Finding the share of Nb replaced by Zr that gives TaNbN (P31m) a chosen density

For TaNbN (P31m), we look for the share of Nb replaced by Zr at which the density equals 10.953 g/cm³ within 0.060 g/cm³. Each run uses MACE-MPA-0 in MACE. We can run the calculation only at 0, 33.3, 66.7 and 100 %.

At 100 %, the starting point, the calculation yields 10.769 g/cm³. The search begins at one end of the available settings. The result lies below the target, which points the search inward. The run with 33.3 % follows and gives 11.349 g/cm³.

The last two runs, joined by a straight line, point to roughly 79 %. We choose 66.7 %, the nearest available setting, and find 11.062 g/cm³. The search ends without a setting inside the tolerance. The results for 66.7 % and 100 %, which are adjacent, bracket the target 10.953 g/cm³. Of these, 66.7 % comes closest and gives 11.062 g/cm³. Interpolating linearly between them yields about 79 % for the target.

The table that follows records each of these runs, arranged in the order in which they took place.

| share replaced (%) | density (g/cm³) |
|---|---|
| 100 | 10.769 |
| 33.3 | 11.349 |
| 66.7 | 11.062 |